### Selecting from crystals of three elements by density

This search aimed to find, among 10 crystals of three elements, one whose density came within 0.100 g/cm³ of 3.962 g/cm³. Each candidate was calculated in turn with PBE+D4 using CP2K. The following table lists the known mean atomic mass of each candidate.

| candidate | structure | mean atomic mass (u) |
|---|---|---|
| In5AsP4 | I-4m2 | 77 |
| In2TeSe | Cm | 109 |
| LiGaO2 | P3m1 | 27 |
| AlGaO3 | R3m | 29 |
| As2Te2Se | R3m | 97 |
| B2SbAs | R3m | 55 |
| Na2CO3 | C2/m | 18 |
| GaInAs2 | R-3m | 84 |
| AlGa3Sb4 | P-43m | 90 |
| MgSiN2 | R-3m | 20 |

Earlier results for crystals of three elements showed that those with a higher mean atomic mass mostly had a higher density, and this guided the choice of candidates.

Starting with LiGaO2, the density was found to be 4.112 g/cm³. The result was too high. A candidate with a lower mean atomic mass was therefore chosen, MgSiN2 at 20 u, and it gave 3.940 g/cm³. It was thus the crystal the search had aimed at, and no further candidates were examined.